We calculate the mean nearest-neighbour distance of VPt2Si3 (Pmc2_1) with MACE-MPA-0 in MACE 0.3.16 at several values of the biaxial strain in the (001) plane, and stop when it reaches 2.4548 Å within 0.0009 Å. At present the workflow accepts just the settings 0, +1, +2 and +3 %.

We begin with a run at 0 %, which gives 2.4494 Å. The current value is too low, and stretching a crystal usually moves its atoms apart. The next run therefore uses +2 % and returns 2.4606 Å.

A straight line through the last two runs reaches the target at about +1.0 %. The nearest available setting is +1 %, and it gives 2.4547 Å. This lies within the tolerance, and the search closes after three runs.